Exercise: which of 14 crystals that contain sulfur has a minimum direct gap of 3.4 eV, within 0.1 eV? The minimum direct gap is calculated one candidate at a time with rSCAN in GPAW. Before the calculations, each structure was relaxed using PBEsol.

The mean atomic mass is already known for each candidate:

| candidate | structure | mean atomic mass (u) |
|---|---|---|
| Cd2HgSeS2 | Imm2 | 94.75 |
| Cu4SO | P-43m | 50.37 |
| Tl3AsS3 | R3m | 112.03 |
| Zn4SeS3 | P3m1 | 54.58 |
| Mg6SeS5 | P3m1 | 32.09 |
| LiY3TeSeS3 | P-6 | 64.05 |
| Rb2S | Pnma | 67.67 |
| BeCdSeS | P3m1 | 58.11 |
| Zn4Te3S | P-43m | 84.55 |
| Ba2SO | R-3m | 80.68 |
| Ga4TeSeS2 | Pm | 68.70 |
| KPH2SO3 | Cm | 19.02 |
| In2S3 | R-3c | 65.16 |
| ZnS | P6_3mc | 48.72 |

For crystals that contain sulfur, earlier results indicate that the minimum direct gap is mostly smaller where the mean atomic mass is higher. The choice of candidates follows this trend. The first candidate is In2S3. Its minimum direct gap comes out as 1.3 eV. This is too low, so a crystal with a lower mean atomic mass is tried next: KPH2SO3, whose mean atomic mass is 19.02 u. It gives 5.3 eV. From the last two results, a linear estimate gives a mean atomic mass of roughly 40.94 u. Among the candidates left, ZnS is nearest with 48.72 u. The result is 2.8 eV. The result falls short of the target. We therefore choose Mg6SeS5, whose mean atomic mass is lower (32.09 u), and obtain 3.4 eV. The search therefore ends with this crystal.